**Search among crystals of three elements for a target mean nearest-neighbour distance**

One candidate at a time, the mean nearest-neighbour distance of 9 crystals of three elements is calculated with PBE in CP2K until one comes to 2.07 Å, within 0.03 Å. The table below lists the mean atomic mass already known for each candidate.

```
candidate	mean atomic mass (u)
La2MgO4 (I4/mmm)	52.30
K4CdP2 (R-3m)	47.25
CsSrBr3 (Pnma)	92.05
HfTaSi (Ima2)	129.17
HfPdSi (Pnma)	104.33
Co2AgMo (P4/mmm)	80.42
AlFe3B (Pm-3m)	41.07
ZnIn2Te4 (I-4)	115.06
CsLi3O2 (P-3m1)	30.95
```

Among crystals of three elements, a higher mean atomic mass mostly goes with a larger mean nearest-neighbour distance, according to earlier results. The search uses this.

The search starts with HfTaSi, which gives 2.66 Å.

To bring the value down, Co2AgMo is taken next, with a lower mean atomic mass of 80.42 u. It gives 2.61 Å.

Too high. The next choice is CsLi3O2, whose mean atomic mass is lower at 30.95 u. It yields 2.07 Å.

The target value 2.07 Å is met by this crystal, and the search stops.